# Finding the strain along [0001] under uniaxial stress that sets the mean nearest-neighbour distance of Ga2In2AsP3 (R3m)

This search finds the strain along [0001] under uniaxial stress for which the mean nearest-neighbour distance of Ga2In2AsP3 (R3m) equals 2.452 Å within 0.002 Å. Calculations: r2SCAN, VASP 6.6.1. Calculations exist for -3, -1.5, 0, +1.5 and +3 % and for no other settings.

A first calculation at -1.5 % returns 2.426 Å. The value so far is too low. Since stretching a crystal usually moves its atoms apart, the next setting is 0 %. It gives 2.439 Å. A linear estimate from the last two runs points to about +1.5 %. We run the nearest setting, +1.5 %, and get 2.452 Å. This lies within the tolerance of the target. The search took three runs.